Which of 8 crystals of space group P4_2/mmc has a maximum zone-centre phonon frequency without LO shift of 377 cm⁻¹, within 10 cm⁻¹? I calculated the maximum zone-centre phonon frequency without LO shift with LDA in SIESTA, one candidate at a time. I start from the volumes per atom obtained in earlier calculations, which the table below gives for each candidate.

\begin{tabular}{lr}
\hline
candidate & volume per atom (Å³) \\
\hline
CuSe & 20.1 \\
CuS & 17.1 \\
NiO & 9.3 \\
ZnO & 11.5 \\
PtS & 18.0 \\
AgO & 13.9 \\
PdO & 12.0 \\
CoO & 8.9 \\
\hline
\end{tabular}

For crystals of space group P4_2/mmc, earlier results indicate that a larger volume per atom mostly goes with a smaller value of maximum zone-centre phonon frequency without LO shift, and I chose the candidates with this in mind.

A first run for CoO gives 642 cm⁻¹. The result lies above the target, so the next candidate was CuS, with a larger volume per atom of 17.1 Å³. Its result is 372 cm⁻¹. So this is the crystal that the search was meant to find, reached after two runs.